The task is to find, among 12 crystals of space group R3m that contain phosphorus, one with a bulk modulus of 63 GPa ± 1 GPa. Candidates are calculated one after another with PET-MAD-S 1.6+D3(BJ) in UPET 0.3.1. The formation energy of each candidate is known from earlier calculations and is listed in the table below.

| candidate | formation energy (eV/atom) |
|---|---|
| AlGa3In3P7 | -0.4434 |
| Al3GaAs3P | -0.5826 |
| Al5Sb2P3 | -0.4395 |
| AlGa4P5 | -0.5603 |
| Al5AsP4 | -0.6886 |
| AgBiPCl | -0.3082 |
| AlGaSbP | -0.3634 |
| In8As5P3 | -0.3604 |
| In7Sb4P3 | -0.2156 |
| Zn2PI | -0.4579 |
| Al7Sb4P3 | -0.3479 |
| In2SbP | -0.2273 |

Among crystals of space group R3m that contain phosphorus, a higher formation energy has mostly gone together with a lower bulk modulus in earlier results. The search uses this as a guide. We start with Al5Sb2P3. Its bulk modulus comes out as 68 GPa. The result lies above the target, which points to a higher formation energy. The next candidate is AlGaSbP, with -0.3634 eV/atom, and it gives 66 GPa. From the last two points, a straight line suggests a formation energy of about -0.2492 eV/atom. Among those left, In2SbP is closest at -0.2273 eV/atom. Its result is 54 GPa. A linear estimate from the last two results places the target near a formation energy of -0.3294 eV/atom. The closest remaining candidate is Al7Sb4P3, with -0.3479 eV/atom, which yields 63 GPa. This crystal is the one that was looked for, so the search ends here.